The task is to find which of 10 crystals that contain calcium has a mean nearest-neighbour distance of 3.023 Å, within 0.040 Å. The mean nearest-neighbour distance is calculated with LDA in VASP, one candidate at a time. For every candidate the mean atomic mass is already known, and the table below lists it.

| candidate | mean atomic mass (u) |
|---|---|
| SrCaSn2O6 (Pmma) | 46 |
| SrCaNb2O6 (P4/mmm) | 41 |
| BaCaPb2O6 (P4/mmm) | 69 |
| SrCaPb2O6 (Imm2) | 64 |
| CaTe (zinc blende) | 84 |
| CaI2 (Pnnm) | 98 |
| BaCaTi2O6 (P4/mmm) | 37 |
| Ca2CdO3 (P-3m1) | 40 |
| SrCaSn2O6 (Imm2) | 46 |
| CaZnO2 (P3m1) | 34 |

Among crystals that contain calcium, a higher mean atomic mass has mostly gone together with a larger mean nearest-neighbour distance in earlier results, and the search makes use of this.

The search starts with SrCaPb2O6. Its mean nearest-neighbour distance is 2.193 Å. To bring the value up, we move to a higher mean atomic mass and take CaI2, at 98 u. The calculation gives 3.048 Å. This crystal satisfies the search, which ends here after two runs.